This entry seeks, among 10 crystals of space group C2/m, one with a transverse speed of sound of 3.457 km/s, within 0.100 km/s. The transverse speed of sound is calculated for one candidate at a time with PBEsol in the unnamed code.

Known values of the volume per atom from earlier calculations are collected for all candidates here.

```
candidate	volume per atom (Å³)
Zn2CdC3N6	11.3
NbMoSi4	13.9
Sn5PbS6	24.0
SrW2O6	13.9
Ba2Ag2O3	22.1
Ni2Pt2W	13.2
ZrIn2F6	19.1
Ta2Br	18.6
AlGa2Cu3O6	10.6
MgVO2	9.3
```

In earlier results for crystals of space group C2/m, crystals whose volume per atom is larger mostly had a lower transverse speed of sound. The search follows this rule within the family.

Starting with SrW2O6 gives 2.568 km/s. With the result too low, AlGa2Cu3O6 is chosen for its smaller volume per atom of 10.6 Å³. It returns 3.405 km/s. That value meets the target of 3.457 km/s, so this crystal is the one looked for.